Matching a required density within a set of crystals that contain germanium

The objective was a density of 5.30 g/cm³, within 0.10 g/cm³, from one of 9 crystals that contain germanium. Candidates were calculated one after another in VASP with r2SCAN. The table below gives the known mean atomic mass for every candidate.

```json
[
  {"candidate": "Si7Ge2Sn7", "structure": "P3m1", "mean atomic mass (u)": 73.3},
  {"candidate": "Ge9Sn", "structure": "Imm2", "mean atomic mass (u)": 77.2},
  {"candidate": "HfTi3Si3Ge", "structure": "Pm", "mean atomic mass (u)": 59.9},
  {"candidate": "MgCdGe2O4", "structure": "P4mm", "mean atomic mass (u)": 43.2},
  {"candidate": "VGe2B", "structure": "P3m1", "mean atomic mass (u)": 51.8},
  {"candidate": "WMo2Si5Ge", "structure": "Cm", "mean atomic mass (u)": 65.4},
  {"candidate": "InCdGe", "structure": "half-Heusler", "mean atomic mass (u)": 100.0},
  {"candidate": "Pt6Si2Ge", "structure": "P-6", "mean atomic mass (u)": 144.4},
  {"candidate": "Ti2Si3Ge", "structure": "C222", "mean atomic mass (u)": 42.1}
]
```

The choice was guided by earlier results for crystals that contain germanium, among which a higher mean atomic mass mostly went with a higher density. The first candidate was InCdGe, with a density of 6.62 g/cm³. To bring the value down, a lower mean atomic mass was needed. Si7Ge2Sn7, at 73.3 u, was calculated and returned 4.60 g/cm³. Drawing a straight line through the last two points gave a mean atomic mass of about 82.6 u. Ge9Sn, with 77.2 u, was nearest among those left and yielded 5.35 g/cm³. This crystal satisfied the criterion, and the search was closed.